Search over biaxial strain in the (0001) plane for a chosen volume per atom of Nb4CN3 (P3m1)

At which biaxial strain in the (0001) plane does the volume per atom of Nb4CN3 (P3m1) come to 13.30 Å³, within 0.02 Å³? This was answered with PBE calculations in VASP 6.6.1. Runs were possible only at -2.25, -1.5, -0.75 and 0 %.

Run 1 was made at 0 % and gave 13.41 Å³. The last value came out too high. As stretching a crystal usually gives it more volume, the appropriate side was clear, and -0.75 % produced 13.29 Å³.

The tolerance was met at this point, and the search for 13.30 Å³ was complete. By interpolation, the exact target of 13.30 Å³ lay at about -0.687 %.